Problem: determine the biaxial strain in the (010) plane that gives Li4BrCl3 (C2/m) a band gap of 7.33 eV ± 0.04 eV. Method: PBE0@PBE, as run in GPAW. Before these calculations, the structures had been relaxed with a different method, PBEsol. Runs can be carried out at -2.4, -1.2, 0, +1.2 and +2.4 %, and at no other setting.

The search starts at 0 %. The result there is 7.61 eV. With the value above the target and no trend yet known, the next run is at -2.4 %. It yields 7.89 eV.

A linear estimate gives about +2.4 %. The next run uses the nearest available setting, +2.4 %, and yields 7.25 eV. The target lies between the results at 0 % and +2.4 %, so the next run is at +1.2 %, between the two. It gives 7.43 eV. Results for the neighbouring settings +1.2 % and +2.4 % enclose the target of 7.33 eV, but no available setting lies within the tolerance. The best result is that of +2.4 %: 7.25 eV. A linear estimate places the target at about +1.9 %.